**Search over biaxial strain in the (001) plane for a target volume per atom of Na2CaOF2 (P4/mmm)**

I searched for the biaxial strain in the (001) plane that gave Na2CaOF2 (P4/mmm) a volume per atom of 16.22 Å³ within 0.03 Å³, calculating each setting with PET-OMat-S+D3(BJ) in UPET. Runs were possible at -1, -0.5, 0, +0.5 and +1 % and at no other settings.

The starting point was 0 %, and the run there gave 16.50 Å³. With the result too high, I used the fact that stretching a crystal usually gives it more volume to pick the side of the next step. -0.5 % gave 16.37 Å³.

A linear estimate from the previous two points gave about -1.08 %. I ran the nearest available setting, -1 %, which gave 16.23 Å³. That matched the target of 16.22 Å³ within the tolerance, so I stopped.